What share of Ag replaced by Cu gives Ag (hcp) a lattice parameter c of 4.2139 Å, within 0.0300 Å? r2SCAN calculations in VASP 6.6.1 provide the answer. Calculations are available only at 0, 25, 50, 87.5 and 100 %.

At 0 %, the first run gives 4.7375 Å. At the first setting, which lies at one end of those available, the value is too high. It follows that the next candidate is 50 %. This run gives 4.4454 Å. By a straight line through the last two points the target lies at about 90 %. The run at 87.5 %, nearest to it, gives 4.2004 Å. That is close enough to 4.2139 Å. The search needed three runs in all.